# The strain along [1-100] under uniaxial stress at which Ga2In6Se5S3 (P3m1) attains a specified band gap

At which strain along [1-100] under uniaxial stress does the band gap of Ga2In6Se5S3 (P3m1) reach 0.36 eV, within 0.02 eV? This is determined here through PBE+D3(BJ) calculations in GPAW 26.7.0. The admissible settings are limited to -3, -1.5, 0, +1.5 and +3 %.

Starting at 0 %, the value obtained is 0.46 eV.

Since the value is too high and the direction is not yet known, +1.5 % is tried next. The result is 0.36 eV. With this result inside the tolerance, the search stops.